Take GaIn3Se4 (single layer). We change its strain along the line at right angles to a shortest lattice vector under uniaxial stress until the band gap is 1.086 eV, within 0.020 eV. The calculations are PBE, done in VASP. Nothing between the listed points is computed. The available settings are 0, +1.2, +2.4 and +4.8 %.

The search begins at 0 %, which gives 1.419 eV. With the extreme setting yielding an excessive value in the first run, the remaining candidates all lie on a single side. The subsequent calculation at +2.4 % returns 1.256 eV. From a straight line through the last two runs, the target sits at roughly +4.9 %. Running at +4.8 %, the closest option, gives 1.078 eV. This meets the target 1.086 eV within the tolerance. No more runs are needed.

Here are all the runs from above, in the order they were made.

| strain (%) | band gap (eV) |
|---|---|
| 0 | 1.419 |
| 2.4 | 1.256 |
| 4.8 | 1.078 |